The task was to find the share of Al replaced by Ga at which the lattice parameter a of AlN (wurtzite) reached 3.1818 Å, within 0.0030 Å. This was determined with PBEsol calculations in the unnamed plane-wave code. Runs were restricted to 0, 25, 50, 87.5 and 100 %.

At 25 %, the initial run yielded 3.1284 Å. The first value was below the target. A probe at 87.5 % was made next and yielded 3.1732 Å. The last two runs, joined by a straight line, indicated about 99 %. At 100 %, the closest available, the result was 3.1827 Å. That value lay within the tolerance, and the search was closed.